# Determination of the biaxial strain in the (11-20) plane at which Mg2TeS (P3m1) attains a specified strain normal to the plane

The strain normal to the plane of Mg2TeS (P3m1) is to be brought to -2.2 %, within 0.2 %, by adjusting the biaxial strain in the (11-20) plane. Each run is a PBE calculation in VASP. Runs can be performed only at -2.4, -1.2, +1.2 and +2.4 %.

The first calculation, at -1.2 %, yields 1.2 %. The search has so far produced a value that is too high. Because a crystal that is stretched in a plane usually gets thinner across it, it proceeds to +1.2 %, where the result is -1.1 %. From the last two runs, a linear estimate puts the target at about +2.3 %. At +2.4 %, the nearest setting to this, the result is -2.1 %. The target of -2.2 % is met at +2.4 %, with -2.1 %, after three runs.